**Crystals that contain potassium: search for a crystal with the required band gap**

The task was to find which of 9 crystals that contain potassium has a band gap of 8.53 eV, within 0.20 eV. The band gap was calculated for one candidate at a time with HSEsol in VASP 6.6.1. Structural relaxation had been done separately, with r2SCAN.

The table below gives the known mean atomic mass for every candidate.

```
candidate          mean atomic mass (u)
KZr2BiO6 (I-42m)                   52.7
KYSn2O6 (Amm2)                     46.1
KYHf2O6 (Amm2)                     58.1
K2AgSbCl6 (Fm-3m)                  52.1
Rb2KScF6 (Fm-3m)                   36.9
K2CuSbCl6 (Fm-3m)                  47.6
KYZr2O6 (Amm2)                     40.6
K2LiSbCl6 (Fm-3m)                  42.0
K2AuSbCl6 (Fm-3m)                  61.0
```

For crystals that contain potassium, earlier results indicated that the band gap was mostly smaller where the mean atomic mass was higher. The search made use of this.

The search started with K2LiSbCl6, which gave 3.67 eV. To bring the value up, a lower mean atomic mass was needed. Rb2KScF6, at 36.9 u, was calculated and returned 8.58 eV. This crystal matched the requirement, and the search ended after two runs.